For Mo (bcc), the task is to tune the shear strain ε_xy until the shortest interatomic distance is 2.699 Å, within 0.002 Å. Each setting is calculated with r2SCAN in the unnamed plane-wave code. Only the settings 0, +0.29, +0.57, +0.86, +1.14, +1.43, +1.71 and +2 % are available for runs.

The first run, at 0 %, gives 2.729 Å. The first run already used the setting at the end of the range, and its value came out too high. Only settings on one side remain, so the next run used +0.86 %, which gave 2.713 Å. Drawing a straight line through the last two results puts the target at roughly +1.61 %. The next run was therefore at +1.71 %, the nearest available setting, and gives 2.698 Å. That meets the target of 2.699 Å within the tolerance, which ends the search after three runs.

The table below lists all runs described above, in the order in which they were made.

| strain (%) | shortest distance (Å) |
|---|---|
| 0 | 2.729 |
| 0.86 | 2.713 |
| 1.71 | 2.698 |